This section determines the strain along [110] under uniaxial stress at which the mean nearest-neighbour distance of AlNi (CsCl type) reaches 2.495 Å, within 0.001 Å. The answer is obtained from PBE calculations in VASP 6.6.1. The available runs are restricted to the settings -2.4, -1.6, -0.8 and 0 %.

A first calculation at −1.6 % gives 2.486 Å. The last value was too low. Because stretching a crystal usually moves its atoms apart, the search continued at 0 %, where the value is 2.504 Å. From the last two runs, a linear estimate puts the target at approximately −0.80 %. The next run is therefore at −0.8 %, the nearest setting available, and gives 2.495 Å. The run at −0.8 % gives 2.495 Å and thus meets the target of 2.495 Å, after three runs.